# Search over biaxial strain in the (0001) plane for a chosen density of WMoTe2Se2 (P3m1)

For WMoTe2Se2 (P3m1), the biaxial strain in the (0001) plane that gives a density of 8.90 g/cm³, within 0.01 g/cm³, is sought with PBE+D3(BJ) calculations in GPAW 26.7.0. Runs can be made at -1.5, -1, -0.5 and 0 % and at no other settings.

The search starts at 0 % and gets 8.82 g/cm³.

The current value is too low. As stretching a crystal usually lowers its density, the search steps to -0.5 % and obtains 8.89 g/cm³. With 8.89 g/cm³ at -0.5 %, the target of 8.90 g/cm³ is met after two runs.